## Tuning the maximum zone-centre phonon frequency without LO shift of TaAl3 (I4/mmm) by biaxial strain in the (100) plane

The aim was to find the biaxial strain in the (100) plane at which TaAl3 (I4/mmm) has a maximum zone-centre phonon frequency without LO shift of 366.48 cm⁻¹, to within 0.40 cm⁻¹, using PBEsol calculations in CP2K. Calculations are available only at -1.5, -1, -0.5 and 0 %, so the answer is limited to these settings.

A first calculation at −1 % yields 363.52 cm⁻¹. As the result is too low and the direction is not yet known, a second run at −1.5 % followed, giving 366.35 cm⁻¹. The target, 366.48 cm⁻¹, is thus reached within the tolerance after two runs, and the search ends.